### Biaxial strain in the (110) plane as a control on the minimum direct gap of YInF6 (P4/mmm)

This section traces a search for the biaxial strain in the (110) plane at which the minimum direct gap of YInF6 (P4/mmm) equals 4.397 eV, within 0.020 eV, based on PBEsol calculations performed in SIESTA 5.4.2. No settings other than -1.5, -0.75, 0, +0.75 and +1.5 % were considered in the runs.

We begin at 0 %, where the calculation yields 4.529 eV. Being above the target, this result calls for a second run to fix the direction. At +1.5 %, the value is 4.347 eV. Fitting a straight line to the last two results gives an estimate of about +1.09 %. The nearest available choice is +0.75 %, where the calculation returns 4.441 eV. No available setting meets the target of 4.397 eV within the tolerance. The results for the neighbouring settings +0.75 % and +1.5 % bracket it, but both miss. Of the two, +0.75 % comes closest, giving 4.441 eV, and linear interpolation places the target at roughly +1.10 %.

The following table summarizes each of the runs described above, in order of execution.

```
strain (%)	minimum direct gap (eV)
0	4.529
1.5	4.347
0.75	4.441
```